Using PW91 in SIESTA, we search for the pressure at which the mean nearest-neighbour distance of SrAl2PbO6 (P4/mmm) equals 2.0339 Å within 0.0030 Å. The available settings are limited to 0, 4, 8, 12 and 16 GPa.

Starting at 0 GPa gives 2.0702 Å.

So far the result is too high, and pressure usually brings the atoms closer together. The search therefore moves to 8 GPa, giving 2.0323 Å.

This is close enough to the target, and the search ends after two runs.

Between the runs, linear interpolation places exactly 2.0339 Å at about 7.66 GPa.